Target: a formation energy of -1.1483 eV/atom, within 0.1000 eV/atom. Candidates: 11 crystals of space group P-3m1. Method: HSE06 in VASP 6.6.1, one candidate per run. Values of volume per atom for each candidate, from earlier calculations, are listed below.

| candidate | volume per atom (Å³) |
|---|---|
| LaAl2BiO6 | 13.12 |
| CaMg2Se3 | 22.19 |
| Li6Br3N | 16.17 |
| SrMg2As2 | 24.96 |
| LaScAl2O6 | 11.82 |
| Li6I3N | 19.68 |
| Sn2PbTe3 | 32.88 |
| Mg4ZnCdO6 | 9.99 |
| Y2O3 | 13.43 |
| Sn2PbS3 | 25.18 |
| La2O3 | 16.31 |

For crystals of space group P-3m1, earlier results indicate that a larger volume per atom mostly goes with a higher formation energy. The next candidate is chosen on this basis. The first candidate is Sn2PbTe3. Its formation energy comes out as -0.3368 eV/atom. The result exceeds the target. The next candidate has a smaller volume per atom: Sn2PbS3 (25.18 Å³), which gives -0.3962 eV/atom. Too high. Moving to a smaller volume per atom, the next run is CaMg2Se3 (volume per atom 22.19 Å³), with a result of -1.6516 eV/atom. From a straight line through the two most recent results, the target lies at a volume per atom of about 23.39 Å³. The next run is therefore SrMg2As2 (volume per atom 24.96 Å³), giving -1.1093 eV/atom. This is the required crystal. The search is complete after four runs.